### Biaxial strain in the (0001) plane as a means of adjusting the mean nearest-neighbour distance of LiGaSeS (P3m1)

The aim was to find the biaxial strain in the (0001) plane that brings the mean nearest-neighbour distance of LiGaSeS (P3m1) to 2.365 Å, within 0.001 Å. The calculations used LDA in the unnamed plane-wave code. Runs can be performed at -2, -1, 0, +1 and +2 %, and at no other setting.

We started at 0 % and obtained 2.373 Å. So far the result is too high. It is known that stretching a crystal usually moves its atoms apart. The search therefore moves to -2 %. There the value is 2.365 Å. This meets the tolerance. In total, the search required two runs.